I search 8 crystals that contain potassium for a minimum direct gap of 4.351 eV, within 0.090 eV. Each candidate gets its own HSE06 calculation in VASP. Before these calculations, PBEsol serves to relax the crystal structures. The table below lists the mean atomic mass of each candidate, which is already known.

| candidate | structure | mean atomic mass (u) |
|---|---|---|
| KMgSb | P4/nmm | 61.72 |
| KZnF3 | cubic perovskite | 32.29 |
| KMgP | P4/nmm | 31.46 |
| K3LiCr2O8 | P-3m1 | 25.44 |
| KCuO | I4/mmm | 39.55 |
| KSbO3 | Pnma | 41.77 |
| K2Se | antifluorite | 52.39 |
| K2PtH4 | I4/mmm | 39.62 |

Earlier results for crystals that contain potassium show that those with a higher mean atomic mass mostly have a smaller minimum direct gap, and I use that to guide the choice.

KMgSb goes first, at 1.978 eV. Too low, so I move to a lower mean atomic mass. K2Se has 52.39 u and comes out at 3.267 eV. A straight line through the last two results puts the target at a mean atomic mass of about 44.54 u. Of the crystals left, KSbO3 comes nearest (41.77 u), and it gives 0.793 eV. KSbO3 goes the wrong way, contrary to the rule of thumb. The mean atomic mass alone does not decide the result. Since the result lies below the target, I pick K3LiCr2O8, whose mean atomic mass is lower at 25.44 u. It gives 4.343 eV. It falls within the tolerance, so this crystal is the one, found after four runs.